13 crystals of space group P4/mmm are candidates. Goal: elastic constant C12 97 GPa within 2 GPa. The elastic constant C12 of each is computed in turn with WC in SIESTA.

Mean nearest-neighbour distance from earlier calculations, by candidate:

```json
[
  {"candidate": "SrCaPBr", "mean nearest-neighbour distance (Å)": 2.933},
  {"candidate": "Cd3BN3", "mean nearest-neighbour distance (Å)": 1.904},
  {"candidate": "BaCa2PbS", "mean nearest-neighbour distance (Å)": 2.952},
  {"candidate": "ScInN2", "mean nearest-neighbour distance (Å)": 2.290},
  {"candidate": "TiGa", "mean nearest-neighbour distance (Å)": 2.783},
  {"candidate": "Sr2NbPbO6", "mean nearest-neighbour distance (Å)": 2.214},
  {"candidate": "YScN2", "mean nearest-neighbour distance (Å)": 2.343},
  {"candidate": "SrCaPCl", "mean nearest-neighbour distance (Å)": 2.858},
  {"candidate": "MgZn", "mean nearest-neighbour distance (Å)": 2.812},
  {"candidate": "BaCa2PbSe", "mean nearest-neighbour distance (Å)": 3.030},
  {"candidate": "TiAl", "mean nearest-neighbour distance (Å)": 2.802},
  {"candidate": "SrCaPI", "mean nearest-neighbour distance (Å)": 3.062},
  {"candidate": "TiIn", "mean nearest-neighbour distance (Å)": 2.972}
]
```

Among crystals of space group P4/mmm, a larger mean nearest-neighbour distance mostly goes with a lower elastic constant C12, according to earlier results. The search uses this.

First candidate: TiAl. Its elastic constant C12 is 62 GPa. The value is too low. ScInN2, with a smaller mean nearest-neighbour distance of 2.290 Å, comes next and gives 79 GPa. Below target. Cd3BN3, whose mean nearest-neighbour distance is smaller at 1.904 Å, gives 96 GPa. This is the crystal that was sought. The search ends.